The strain along [001] under uniaxial stress at which BaTe (rock salt) reaches the lattice thermal conductivity at 300 K I was after

Using PBEsol in VASP, I looked for the strain along [001] under uniaxial stress at which the lattice thermal conductivity at 300 K of BaTe (rock salt) equals 7.5 W/(m K) to within 0.1 W/(m K). Only the following settings could be computed: -0.75, 0, +0.75 and +1.5 %.

The first calculation, at 0 %, comes out at 8.0 W/(m K).
The result is too high, and I do not yet know which way to turn. At +1.5 %, I get 7.0 W/(m K).
Fitting a straight line to the last two runs points to about +0.75 %. The nearest setting, +0.75 %, gives 7.5 W/(m K).
This falls within the tolerance, and I stopped there.